Suppose an ionisation energy of 4.8 eV is required, within 0.1 eV. Which of 10 films with (010) faces that contain oxygen provides it? We calculate candidates one at a time, using VASP with PBEsol. Earlier calculations give the following values of mean nearest-neighbour distance for the candidates.

```
candidate       crystal structure                     film  mean nearest-neighbour distance (Å)
Li2NbSbO6(010)               Amm2                   13.3 Å                               1.8928
V2CdO6(010)                  C2/m                    5.4 Å                               1.7416
Hf2WO6(010)                     –    8 Å, W at the surface                               1.9528
YNbO4(010)                   C2/c                   10.9 Å                               1.9265
Hf2TiO6(010)                    –   8 Å, Ti at the surface                               1.9419
MgZn2CdO4(010)                  –  11 Å, Cd at the surface                               1.9792
SiGeN2O(010)                   Cc                   11.3 Å                               1.6890
ZrTiO4(010)                P2_1/m                    3.6 Å                               1.8823
MgSnO2(010)                P2_1/m                    3.6 Å                               2.0028
HfZn2SnO6(010)             P2_1/c                    5.4 Å                               1.9407
```

Since earlier results for films with (010) faces that contain oxygen show that a larger mean nearest-neighbour distance mostly comes with a lower ionisation energy, the mean nearest-neighbour distance serves as a guide. Starting with V2CdO6(010), the calculation gives an ionisation energy of 7.6 eV. To bring the result down, the search picks a crystal with a larger mean nearest-neighbour distance: MgZn2CdO4(010) (1.9792 Å). It gives 5.1 eV. To bring the value down, MgSnO2(010) is calculated (mean nearest-neighbour distance 2.0028 Å, larger): 4.8 eV. This is the crystal we were looking for, so the search ends.